The target is a density of 8.620 g/cm³ for Nb3Mo3C4 (P4mm), with an accepted deviation of 0.010 g/cm³. The required pressure is found from a series of PBEsol calculations in VASP. Runs are possible at the following settings only: 0, 2.5, 5 and 7.5 GPa.

Starting at 0 GPa, the first result is 8.471 g/cm³. The value obtained so far is too low. Since pressure raises the density, the next run is made with 5 GPa, which gives 8.616 g/cm³. This is within the tolerance around the target of 8.620 g/cm³, and the search is ended after two runs.